The biaxial strain in the (010) plane giving Co3Pd2PtO6 (C2/m) a density of 9.28 g/cm³ (within 0.01 g/cm³) is sought. Each run uses PET-OMAD-S in UPET 0.3.1. Runs are available only at -0.75, 0, +0.75 and +1.5 %.

Start at +1.5 %. Result: 9.20 g/cm³. 0 % was chosen next because stretching a crystal usually lowers its density and the value so far is too low. It gives 9.36 g/cm³. A line through the last two results gives about +0.75 %. Nearest setting is +0.75 %, result 9.28 g/cm³. This is within the tolerance around the target of 9.28 g/cm³, so the search ends here after three runs.